### Search over pressure for a set effective electron mass in SiGeO4 (Fmmm)

For SiGeO4 (Fmmm), the question is which pressure gives an effective electron mass of 0.619 mₑ, to within 0.004 mₑ. It is answered with PBEsol calculations in Quantum ESPRESSO 7.5. The available settings are limited to 0, 4, 8, 12 and 16 GPa.

Starting at 0 GPa gives 0.528 mₑ. Because the opening run sat at an extreme of the range and fell short, the search can move in one direction only. 4 GPa is next and yields 0.551 mₑ. By a linear estimate the target lies at about 15.8 GPa. The nearest setting is 16 GPa, and it returns 0.617 mₑ. That is close enough to 0.619 mₑ, and the search finishes here.